**Finding the biaxial strain in the (100) plane for a target volume per atom in FeCoNi2 (Pmm2)**

At which biaxial strain in the (100) plane does the volume per atom of FeCoNi2 (Pmm2) come to 10.656 Å³, within 0.020 Å³? This is answered with calculations in VASP 6.6.1, using PBEsol. Runs can be carried out at -2.4, -1.2, 0, +1.2 and +2.4 % and at no other settings.

The search starts at 0 %. The result is 10.569 Å³. The current value is too low. From physics, stretching a crystal usually gives it more volume. The search therefore moves to +1.2 %. This run gives 10.669 Å³.

The result lies within the tolerance. The search took two runs in total. By interpolation, the setting for exactly 10.656 Å³ is about +1.04 %.